We search for the share of Ge replaced by Si that brings the formation energy of Ge2N2O (Cmc2_1) to −1.7361 eV/atom, within 0.0600 eV/atom, using PBEsol calculations in Quantum ESPRESSO. Runs can be made at 0, 25, 50, 75 and 100 % and at no other settings.

We start at 25 % and obtain −0.9292 eV/atom. This is too high, and one run does not show which way to go. A second run at 75 % gives −1.4855 eV/atom. Fitting a straight line to the last two runs puts the target near 98 %. At 100 %, the nearest available setting, the result is −1.7656 eV/atom. This lies within the tolerance, and the search is complete.